We look for a crystal among 10 crystals that contain hafnium with a minimum direct gap of 4.475 eV. A deviation of up to 0.100 eV is accepted. Each candidate is calculated separately with GPAW at the HSE06@PBE level. Structure relaxation was done separately, with PBE.

Known values of mean atomic mass for the candidates:

```
candidate   structure  mean atomic mass (u)
Hf5SiN8         F-43m                 73.76
SrHfAl6O12         C2                 31.00
SrHf2SnO6      P4/mmm                 65.93
KHf2BiO6         C2/m                 70.11
HfSiO4          I-4m2                 45.10
ZrHfSnO6         P3m1                 53.82
HfSiGe2O8          C2                 39.99
HfSi2GeO8       I-4m2                 36.27
BaNaHfBiO6      F-43m                 64.38
Hf2Pt2SeS7         Cm                 87.54
```

We pick candidates using earlier results for crystals that contain hafnium. In that group, a higher mean atomic mass mostly means a smaller minimum direct gap.

Candidate 1 is HfSiGe2O8. It gives 6.067 eV. Above target. The next choice is BaNaHfBiO6, with a higher mean atomic mass of 64.38 u. Its result is 2.836 eV. A straight line through the last two points hits the target near a mean atomic mass of 52.01 u. The best remaining match is ZrHfSnO6, at 53.82 u. Its result is 4.510 eV. The result is close enough to the target. So this crystal is the one we wanted.